Target: a minimum direct gap of 2.39 eV (tolerance 0.01 eV) for CdI2 (CdI2 type), adjusted through the number of layers. Method: rev-vdW-DF2, VASP. The computed settings are restricted to 1, 2, 3 and 4 layers.

A first run was made at 2 layers. It gives 2.43 eV.
As the value is above the target and its dependence on the setting is not yet known, a further run was made at 4 layers, yielding 2.36 eV.
The target lies between the results at 2 layers and 4 layers, so the next run was made at 3 layers, which gives 2.40 eV.
With this result inside the tolerance, the search is complete. It required three runs.